Selection among crystals of space group R3 by Debye temperature

A crystal with a Debye temperature of 187 K within 20 K is sought among 12 crystals of space group R3. The calculations, performed one candidate at a time, employ PBEsol in the unnamed code.

The following table gives the mean nearest-neighbour distance of the candidates, taken from previous calculations.

| candidate | mean nearest-neighbour distance (Å) |
|---|---|
| Hg6Se5S | 2.60 |
| LaAl2GaO6 | 1.96 |
| TaNbAg2O6 | 2.02 |
| La2MgHfO6 | 2.12 |
| Ru4SiGe3 | 2.42 |
| ScGa5N6 | 1.96 |
| Ga7As3P4 | 2.38 |
| Si13Ge | 2.35 |
| LiTa2AgSe6 | 2.48 |
| TiZn2PbO6 | 1.96 |
| Sc3AlO6 | 1.97 |
| Al7As6P | 2.43 |

As earlier results for crystals of space group R3 show, candidates whose mean nearest-neighbour distance is larger usually have a Debye temperature that is lower. The search is steered by this trend. The initial candidate, Si13Ge, returns a Debye temperature of 589 K. With the result too high, Hg6Se5S is selected for its larger mean nearest-neighbour distance (2.60 Å). Its calculated value is 146 K. With the result too low, LiTa2AgSe6 is selected for its smaller mean nearest-neighbour distance (2.48 Å). Its calculated value is 191 K. This crystal is therefore the one sought, and the search ends after three runs.